The question here is at which pressure the volume per atom of Co2NiSi6 (P-3m1) reaches 12.114 Å³, within 0.020 Å³. I answer it with calculations using PBEsol in Quantum ESPRESSO 7.5. Runs are possible only at the following settings: 0, 2, 4, 6 and 8 GPa.

The first run, at 0 GPa, gives 12.586 Å³. The value so far is too high. Since pressure lowers the volume per atom, the next run moves to 4 GPa, which gives 12.334 Å³. A linear estimate from the last two points puts the target near 7.5 GPa. I run at 8 GPa, the closest setting, and get 12.106 Å³. That is close enough to the target of 12.114 Å³, and the search stops after three runs.

For reference, here are all of these runs in the order they were carried out.

| pressure (GPa) | volume per atom (Å³) |
|---|---|
| 0 | 12.586 |
| 4 | 12.334 |
| 8 | 12.106 |